At which strain along [001] under uniaxial stress does the volume per atom of Si4GeC (Imm2) reach 16.793 Å³, within 0.010 Å³? We answer this with a series of LDA calculations in VASP. Runs were possible at -1, 0, +1 and +2 % and at no other settings, which limits the question to these points.

We begin at 0 %, which yields 16.684 Å³. The value so far was too low. Because stretching a crystal usually gives it more volume, the next run used +1 %, which gave 16.754 Å³.

From the last two runs, a linear estimate puts the target at roughly +1.6 %. At +2 %, the closest setting available, the result is 16.824 Å³. Although the results for the adjacent settings +1 % and +2 % enclose the target of 16.793 Å³, both lie outside the tolerance, so the search found no suitable setting. The closest is +2 %, with 16.824 Å³, and a straight-line estimate puts the crossing at about +1.6 %.

All of these runs are collected in the following table in the order in which they were carried out.

```json
[
  {"strain (%)": 0, "volume per atom (Å³)": 16.684},
  {"strain (%)": 1, "volume per atom (Å³)": 16.754},
  {"strain (%)": 2, "volume per atom (Å³)": 16.824}
]
```